For NbW2MoSe8 (P-6m2), the biaxial strain in the (0001) plane is sought that brings the density to 8.77 g/cm³, within 0.03 g/cm³, using PBE+D3(BJ) calculations in VASP 6.6.1. No setting other than -4.5, -3, -1.5 and 0 % can be run.

The search starts at 0 %, which gives 8.17 g/cm³. So far the result is too low. Because stretching a crystal usually lowers its density, the search moves to −3 %. The result there is 8.57 g/cm³. By a linear estimate the target lies at about −4.5 %. The run at −4.5 %, the nearest setting, gives 8.78 g/cm³. The value falls within the tolerance, and no further runs are needed.